Among 11 crystals of space group P3m1, I searched for one with a volume per atom of 11.175 Å³, within 0.600 Å³. The calculations used PBEsol in the unnamed plane-wave code, one candidate per run. The candidates and their known mean atomic mass:

| candidate | mean atomic mass (u) |
|---|---|
| HfTaNb2C2 | 94.88 |
| EuAl2GaAs | 70.11 |
| Zn2Cd2TeSe2S | 84.15 |
| CuAuPd2Sn | 118.41 |
| ZrNbCN | 52.54 |
| Ga4Sb3As | 89.89 |
| PdTeSe | 104.33 |
| MgZn5O6 | 37.27 |
| AlWC2 | 58.71 |
| MnCo2Ni | 57.87 |
| Si5SnC6 | 27.60 |

For crystals of space group P3m1, earlier results link the two properties. Those with a higher mean atomic mass mostly have a larger volume per atom. I picked candidates on that basis.

I started with HfTaNb2C2, which gives 14.196 Å³.

That is too high. So the next candidate has a lower mean atomic mass: Zn2Cd2TeSe2S, at 84.15 u. It gives 25.656 Å³.

The rule of thumb doesn't hold for Zn2Cd2TeSe2S. Its result moved away from the target, so mean atomic mass is not the whole story. Because the value is above the target, we look for a lower mean atomic mass and take Si5SnC6 (27.60 u). Its result is 11.210 Å³.

That matches the target of 11.175 Å³. The search ends with this crystal, after three runs.